# Finding a crystal with a given formation energy among crystals of space group I-4

In this exercise, we search 16 crystals of space group I-4 for one with a formation energy of −3.2972 eV/atom, to within 0.1000 eV/atom. Each candidate is calculated separately with MACE-MPA-0 in MACE 0.3.16. Earlier calculations give the volume per atom of each candidate, listed in the table below.

| candidate | volume per atom (Å³) |
|---|---|
| Al5As4P | 22.81 |
| MgZnPb2Sb4 | 34.86 |
| AlCdCuHgSe4 | 26.09 |
| LaTiSnO6 | 13.94 |
| GaAuGeTe4 | 31.92 |
| Zn2AlPN4 | 10.68 |
| MgAg2SiS4 | 22.19 |
| YHf2TaO8 | 11.86 |
| AlGa4As5 | 23.58 |
| ZrWS4 | 26.64 |
| MgAg2SiO4 | 13.62 |
| ZnCdSn2As4 | 27.77 |
| BaSrRuSnO6 | 13.75 |
| MgAg2SiSe4 | 25.87 |
| Hf2TaAlO8 | 10.73 |
| ZnAg2SiSe4 | 24.93 |

Earlier results tell us something useful here: among crystals of space group I-4, the formation energy is mostly higher when the volume per atom is larger. The choice of candidates follows this trend.

1. We start with GaAuGeTe4. Its formation energy is −0.1862 eV/atom.
2. We need a lower result, which points to a smaller volume per atom. Hf2TaAlO8, with 10.73 Å³, gives −3.3653 eV/atom.

This lies within the tolerance of the target, so we have found our crystal.